### Log: mean nearest-neighbour distance of InSe (single layer) as a function of biaxial strain in its plane

I am searching for the biaxial strain in its plane that brings the mean nearest-neighbour distance of InSe (single layer) to 2.6389 Å, within 0.0010 Å. Each run is a PBEsol calculation in Quantum ESPRESSO 7.5. My runs have to be done at one of -1.5, -0.75, 0, +0.75 and +1.5 %.

I started at +1.5 % and got 2.6529 Å.

Result is too high. From physics, stretching a crystal usually moves its atoms apart. Next I ran +0.75 %, and it gave 2.6457 Å.

By a straight line through the last two results, the target lies at about +0.04 %. I ran the nearest setting, 0 %, and got 2.6386 Å.

That meets the target: 0 % gives 2.6386 Å, after three runs in total.